At which thickness of a film with (10-10) faces does InP (wurtzite) have an ionisation energy of 5.406 eV? We accept a deviation of 0.009 eV. The calculations use LDA in SIESTA. The available settings are 3.6, 7.3, 10.9 and 14.6 Å. No other values can be used.

First we calculate at 7.3 Å. This gives 5.298 eV. The result is below the target. To find the direction, we run at 10.9 Å. This gives 5.246 eV. Wrong direction. We go to the other side, to 3.6 Å, and get 5.404 eV. This is close enough to 5.406 eV. We stop after three runs.